To find which of 14 crystals of the CsCl type has a volume per atom of 23.7 Å³ within 0.7 Å³, calculations with PBEsol in the unnamed code were carried out candidate by candidate. For all candidates, the mean atomic mass is known in advance, as listed below.

<table>
<tr><th>candidate</th><th>mean atomic mass (u)</th></tr>
<tr><td>NbP</td><td>61.9</td></tr>
<tr><td>GaNi</td><td>64.2</td></tr>
<tr><td>BaZn</td><td>101.4</td></tr>
<tr><td>NiGe</td><td>65.7</td></tr>
<tr><td>HfGe</td><td>125.6</td></tr>
<tr><td>TiRh</td><td>75.4</td></tr>
<tr><td>AlCu</td><td>45.3</td></tr>
<tr><td>SiO</td><td>22.0</td></tr>
<tr><td>TlBr</td><td>142.1</td></tr>
<tr><td>ZnCd</td><td>88.9</td></tr>
<tr><td>TlAs</td><td>139.7</td></tr>
<tr><td>FeAs</td><td>65.4</td></tr>
<tr><td>ScPd</td><td>75.7</td></tr>
<tr><td>CuPd</td><td>85.0</td></tr>
</table>

In the search, use was made of the tendency, seen in earlier results for crystals of the CsCl type, of a higher mean atomic mass to go mostly with a larger volume per atom.

First, CuPd was calculated, yielding a volume per atom of 13.0 Å³. A crystal with a higher mean atomic mass was needed after this low value, and TlBr, at 142.1 u, was calculated, giving 30.0 Å³. By a linear estimate from the two latest results, the target corresponds to a mean atomic mass of about 120.9 u. The closest remaining candidate, HfGe at 125.6 u, yielded 18.0 Å³. Drawing a straight line through the last two results gives a mean atomic mass of about 133.4 u. Calculation of TlAs, the nearest remaining candidate at 139.7 u, yielded 23.4 Å³. The result matches the target of 23.7 Å³, and the search among the crystals was ended.